### Screening crystals that contain gallium for a given band gap

The task is to find a band gap of 1.26 eV, within 0.08 eV, among 15 crystals that contain gallium. Candidates are calculated one at a time using PBE in CP2K. Structures used here come from earlier relaxations with PBEsol.

The following table gives the known mean atomic mass for all candidates.

```
candidate,structure,mean atomic mass (u)
GaAlAs2,Pmn2_1,61.64
GaAuTe2,R3m,130.47
Ti2Ga2GeSn,P4mm,71.09
GaFeSb2O6,R3,46.51
Ga2NiSe2S2,C2,60.03
TiGa2,P6/mmm,62.44
AlGa4As5,R3m,68.05
YSc2AlGaN5,Cm,34.56
AlGa3As2N2,Cm,51.75
GaIn3Sb3P,Cm,101.30
AlGaCu2O4,P-3m1,35.97
Al3GaO6,R-3,24.67
GaAlN2,R-3m,31.18
Mn3GaCo3Ge,P4mm,60.50
Ga2B2PN3,Amm2,29.26
```

Candidates are chosen using a trend seen in earlier results for crystals that contain gallium. Those with a higher mean atomic mass mostly show a smaller band gap. We begin with GaAuTe2, which gives 0.00 eV. This is too low, so the next candidate has a lower mean atomic mass: GaIn3Sb3P, with 101.30 u. It gives 0.00 eV. Since the value is below the target, we turn to Ti2Ga2GeSn, with a lower mean atomic mass of 71.09 u. It returns 0.00 eV. To raise the value, the next candidate has a lower mean atomic mass. This is GaFeSb2O6 at 46.51 u, giving 0.89 eV. A linear estimate from the last two results gives a mean atomic mass of about 36.29 u. The closest remaining candidate is AlGaCu2O4, at 35.97 u, which yields 1.24 eV. This is within the tolerance, so this crystal is the one sought.